Which of 10 crystals of space group Cm has a formation energy of −1.2649 eV/atom, within 0.0300 eV/atom? We calculate the formation energy for one candidate at a time, with PBEsol+D3(BJ) in SIESTA. Here are the candidates with their known mean atomic mass:

| candidate | mean atomic mass (u) |
|---|---|
| Bi4AsTe2Se2Br | 140 |
| Cd2HgSeS2 | 95 |
| GaIn4Sb3As2 | 104 |
| Cd4TeSeS2 | 90 |
| Al2SeS | 41 |
| SiGeN2O | 29 |
| Ga2SeS | 63 |
| In2SeS | 85 |
| Bi4AsTe3SeBr | 145 |
| Al2InN3 | 35 |

Earlier results for crystals of space group Cm show that those with a higher mean atomic mass mostly have a higher formation energy. We use this to guide the choice. The first candidate is Bi4AsTe3SeBr, with a formation energy of −0.2723 eV/atom. Too high. We pick a crystal with a lower mean atomic mass, Al2InN3 (35 u), and get −1.1466 eV/atom. To come down, we choose SiGeN2O, whose mean atomic mass is lower, at 29 u. Its result is −1.2481 eV/atom. That is close enough to the target of −1.2649 eV/atom, so this crystal is the answer.